**Targeting a specified lattice parameter a in Na3LiZn2S4 (Imm2) through control of pressure**

The aim is to find the pressure at which the lattice parameter a of Na3LiZn2S4 (Imm2) reaches 3.7439 Å, within 0.0100 Å. This is determined by a series of LDA calculations in SIESTA. Within this study, a crystal can be evaluated at 0, 5, 10 and 20 GPa only.

Starting at 0 GPa, one obtains 3.8422 Å. The result up to this point is too high. Given that pressure usually shortens the lattice parameters, the setting 5 GPa is examined next. It gives 3.7473 Å. The target is reached at 5 GPa, where the calculated value is 3.7473 Å.